The search covers 12 crystals of four elements. Goal: a bulk modulus of 112.52 GPa, within 4.00 GPa. Each candidate is run separately with WC in SIESTA. Candidates and their formation energy, from earlier calculations:

```
candidate,structure,formation energy (eV/atom)
InTlAg2S4,I-4,-0.3357
BaTi2SnO6,Amm2,-2.8862
K2TaBiO6,Fm-3m,-1.9601
BaSrPb2O6,Fm-3m,-1.7203
Sr2TiPbO6,Fm-3m,-2.6133
Sr2CaPbO,P4/mmm,-1.6708
MgCdSi2As4,I-4,-0.2035
SrBiSbO6,P312,-1.6595
GaIn2SbAs2,Imm2,-0.1928
Ba2ZrPbO6,P4/mmm,-2.6686
Ba2TiPbO6,Fm-3m,-2.6671
Ga3CuP2Te2,P-4m2,-0.2371
```

In earlier results on crystals of four elements, formation energies and bulk moduli mostly move in opposite directions: a higher formation energy, a lower bulk modulus. That guides the choice.

1. Starting with MgCdSi2As4 gives 64.36 GPa.
2. The last result is below the target, so the search moves to a lower formation energy. Sr2CaPbO, with −1.6708 eV/atom, gives 51.64 GPa.
3. Formation energy pointed one way, but the result for Sr2CaPbO went the other. The rule of thumb has limits. To bring the value up, the next candidate has a lower formation energy: Ba2ZrPbO6 (−2.6686 eV/atom). It returns 137.85 GPa.
4. The last two points suggest, on a straight line, a formation energy of about −2.3754 eV/atom. With −2.6133 eV/atom, Sr2TiPbO6 is the closest remaining choice, giving 152.92 GPa.
5. The result for Sr2TiPbO6 moved away from the target, against the rule of thumb. Formation energy is not all that counts. To bring the value down, the next candidate has a higher formation energy: BaSrPb2O6 (−1.7203 eV/atom). It returns 111.23 GPa.

With this result, the crystal sought is identified.